### Finding the share of K replaced by Rb that gives K3Ta3B2O12 (P-62m) a chosen mean nearest-neighbour distance

For K3Ta3B2O12 (P-62m), a mean nearest-neighbour distance of 1.851 Å is targeted, with a tolerance of 0.001 Å. The share of K replaced by Rb is varied, and each setting is calculated with PBEsol in SIESTA. The search is restricted to 0, 33.3, 66.7 and 100 %, since runs are possible at these settings alone.

A first calculation is made at 33.3 %. It yields 1.848 Å. Since the value is too low and one run gives no direction, the next run is at 0 %. It yields 1.844 Å. Following a straight line through the two latest results, the target should lie near 58 %. The run is made at 66.7 % and yields 1.851 Å. With this result, the target of 1.851 Å is met within the tolerance. The search is complete.